The aim is to find, among 11 crystals of space group Pm, a crystal whose band gap is 0.66 eV, to within 0.02 eV. Candidates are calculated one after the other using PBE in FLEUR MaX-R8.1. The structures used here come from an earlier relaxation with rev-vdW-DF2. For every candidate, the mean atomic mass is known in advance. Here it is:

| candidate | mean atomic mass (u) |
|---|---|
| Ge4TeSeS2 | 70 |
| Ge3SnS4 | 58 |
| Ge3SnTe2Se2 | 94 |
| Ge3SnSe4 | 82 |
| Ge7SnTe3Se5 | 88 |
| Ge4TeSe2S | 76 |
| Ge8Se7S | 73 |
| Ge2Sn2Te3Se | 106 |
| Ge7SnTe2Se5S | 82 |
| Sn4SeS3 | 81 |
| MoTeSe | 101 |

The choice here is guided by earlier results for crystals of space group Pm, where a higher mean atomic mass has mostly come with a smaller band gap.

A first calculation for Ge3SnSe4 yields a band gap of 0.58 eV. To bring the value up, a crystal with a lower mean atomic mass is needed. Sn4SeS3, with a mean atomic mass of 81 u, gives 0.66 eV. This crystal is within the tolerance, and the search is complete.